The question is at which strain along [001] under uniaxial stress the band gap of Ba3SrO4 (Pm-3m) reaches 2.18 eV, within 0.01 eV. Calculations with PBE in Quantum ESPRESSO 7.5 are used to answer it. Only the settings 0, +1.5, +3 and +4.5 % were available for the calculations.

Starting at 0 %, the calculation yielded 2.21 eV.

Because the first run was made at the extreme setting and its result was too high, the search can proceed in one direction only. The run at +1.5 % followed and gave 2.18 eV. This result falls within the accepted tolerance around the target of 2.18 eV. No further setting was tested.